Which of 9 crystals that contain tin has a degree of spin polarisation near the Fermi level of 80.74 %, within 3.00 %? We calculate the degree of spin polarisation near the Fermi level one candidate at a time with r2SCAN in VASP. We already have the mean nearest-neighbour distance of every candidate from earlier calculations. The table shows them.

```
candidate              mean nearest-neighbour distance (Å)
Sr2RuSnO6 (Fm-3m)                                     2.16
LaTiRuSnO6 (F-43m)                                    2.11
Mn2AlGaSn2 (P4mm)                                     2.69
MnRuSn4 (I422)                                        2.80
Fe3Sn (Cu3Au type)                                    2.70
MnAuSn (half-Heusler)                                 2.75
MnAg2Sn (Heusler)                                     2.88
InNi3Cu3Sn (Pmm2)                                     2.43
MnRu2Sn (Heusler)                                     2.69
```

Earlier results show a trend for crystals that contain tin. A larger mean nearest-neighbour distance usually comes with a lower degree of spin polarisation near the Fermi level. We choose candidates with this in mind.

We start with MnRuSn4, which gives 25.14 %. That falls short. A smaller mean nearest-neighbour distance should help, so we take InNi3Cu3Sn with 2.43 Å. It yields 34.69 %. This is too low, so we pick a crystal with a smaller mean nearest-neighbour distance: LaTiRuSnO6, at 2.11 Å. It gives 99.58 %. The linear estimate is a mean nearest-neighbour distance of about 2.20 Å. The closest remaining candidate is Sr2RuSnO6, at 2.16 Å, which gives 99.11 %. No crystal was found. The wanted mean nearest-neighbour distance should fall between 2.16 Å and 2.43 Å, going by the results and the rule behind the search. None of the remaining candidates falls there. Sr2RuSnO6 came closest, with 99.11 %. The target was 80.74 %.